At which pressure does the band gap of Zr2Hf2SeS7 (Cm) come to 3.596 eV, within 0.030 eV? Calculations with CAM-B3LYP in VASP are used to answer this. Each structure had first been relaxed with HSE06. Calculations are available only at the following settings: 0, 2, 4 and 8 GPa.

The search begins at 0 GPa, which gives 3.747 eV. The first run was made at a setting at one end of the range, and its value was too high, so only settings on one side remain. The next run therefore uses 4 GPa, which gives 3.456 eV. A linear estimate based on the last two runs gives about 2.1 GPa. Taking the nearest available setting, 2 GPa, the result is 3.602 eV. The result agrees with the target of 3.596 eV within the tolerance, so the search stops here.